### Screening crystals that contain fluorine by density

Looking for a density of 5.9 g/cm³ within 0.1 g/cm³ among 11 crystals that contain fluorine, calculating one candidate at a time with PBE in SIESTA. For guidance, the mean atomic mass of each candidate, already known:

```
candidate	structure	mean atomic mass (u)
CaF2	Pnnm	26
CaF2	fluorite	26
LaOF	P4/nmm	58
ScH2F	P4/mmm	16
Na2LiTlF6	Fm-3m	37
NaAuF4	I4/mcm	49
BaCaF4	R-3m	42
AlF3	ReO3 type	21
LiIrF6	R-3	39
KPdF3	cubic perovskite	41
Li2SnF6	P-31m	27
```

Earlier work on crystals that contain fluorine suggests a rule of thumb: where the mean atomic mass is higher, the density is mostly higher too. We follow it here.

Run 1 is KPdF3, and the density comes out as 4.3 g/cm³.

Too low, so we chose NaAuF4, with a higher mean atomic mass of 49 u. It gives 5.6 g/cm³.

That falls short. Trying a higher mean atomic mass with LaOF (58 u) gives 5.9 g/cm³.

This one fits 5.9 g/cm³ within the tolerance, so the search ends here after three runs.